**Density of SnAsF (half-Heusler) versus pressure: search for a target value**

The aim is to find the pressure at which the density of SnAsF (half-Heusler) reaches 6.350 g/cm³, within 0.020 g/cm³. Calculations with PBEsol in VASP are used. Runs can be made at 0, 1.5, 3 and 6 GPa and at no other settings.

Starting at 0 GPa, the result is 6.126 g/cm³. The result so far is too low. The search continues on the side indicated by the fact that pressure raises the density, with 3 GPa giving 6.337 g/cm³. This lies within the tolerance, and the search is complete.